For BaCaTi2O6 (Amm2), a strain normal to the plane of -0.7 % is wanted, with a tolerance of 0.2 %. The biaxial strain in the (010) plane is changed from run to run, and the strain normal to the plane is calculated each time with r2SCAN in VASP. It should be kept in mind that runs are possible at -3, -1.5, +1.5 and +3 % and at no other settings.

The search is started at -1.5 %, where 0.8 % is obtained. So far the result is too high. It is known that a crystal that is stretched in a plane usually gets thinner across it. Accordingly, +3 % is tried next, and -1.3 % is obtained. From the last two runs, a straight line gives about +1.7 % for the target. The closest available setting, +1.5 %, is chosen, and -0.7 % is found. This is within the tolerance, so the search is complete.